At what share of S replaced by Se is the Young's modulus of YS (rock salt) equal to 91.59 GPa, within 2.00 GPa? We settle this with PBEsol calculations in Quantum ESPRESSO 7.5. Keep in mind that the runs are limited to 0, 25, 50, 75 and 100 %.

The first run, at 75 %, gives 98.95 GPa.

Too high so far. A second run at 25 %, to learn the direction, gives 114.45 GPa.

Going by a straight line through the two latest runs, the target sits at about 99 %. We run at 100 % and obtain 92.86 GPa.

That meets the target, so we stop after three runs.